# A search among sheets that contain germanium for a specified minimum direct gap

The aim is to find, among 12 sheets that contain germanium, a crystal whose minimum direct gap is 1.007 eV to within 0.080 eV. Candidates are calculated one after another using rVV10 in the unnamed plane-wave code. Previous calculations give the following mean nearest-neighbour distances for the candidates.

| candidate | form | mean nearest-neighbour distance (Å) |
|---|---|---|
| MgGeSn2O4 | single layer | 2.0541 |
| Al2Ge2Se5 | single layer | 2.6881 |
| TiGeTe6 | 2 layers | 2.8375 |
| GeSnF4 | single layer | 2.0077 |
| GeSb2Te3Se | single layer | 2.9640 |
| GeSnS2 | 2 layers | 2.5276 |
| Ge3SnSe2S2 | single layer | 2.5330 |
| GeS | single layer | 2.4447 |
| GeSnBi4Te8 | 2 layers | 3.1009 |
| TiGeO3 | single layer | 1.9271 |
| GeSnI2Br2 | 2 layers | 2.9738 |
| Ge2SeS | 3 layers | 2.5138 |

Earlier results for sheets that contain germanium show that those with a larger mean nearest-neighbour distance mostly have a smaller minimum direct gap. This relation guides the choice of the next candidate.

The first result, for TiGeTe6, is 0.319 eV. The value lies below the target. Moving to a smaller mean nearest-neighbour distance, the next choice is Ge3SnSe2S2 (mean nearest-neighbour distance: 2.5330 Å), with the result 1.391 eV. A straight line through the last two results puts the target at a mean nearest-neighbour distance of about 2.6421 Å. Of the remaining candidates, Al2Ge2Se5 comes closest (2.6881 Å), and it gives 1.041 eV. This candidate satisfies the target within the tolerance, which completes the search after three runs.